## Finding the biaxial strain in the (001) plane that sets the birefringence of NaH (rock salt)

At what biaxial strain in the (001) plane does the birefringence of NaH (rock salt) reach 0.006, to within 0.001? We answer this with calculations using PBEsol in VASP. The calculations can be carried out only at the following settings: -2.25, -1.5, -0.75 and 0 %.

Starting at 0 %, the result is 0.000. With the first run made at a limit of the range and its value too low, settings on only one side are left for consideration. -1.5 % is selected next. The result is 0.014. Drawing a straight line through the two most recent results, we expect the target near -0.64 %. We therefore run at -0.75 %, the closest setting to hand, and obtain 0.005. This meets the target of 0.006 within the tolerance, and the search ends after three runs.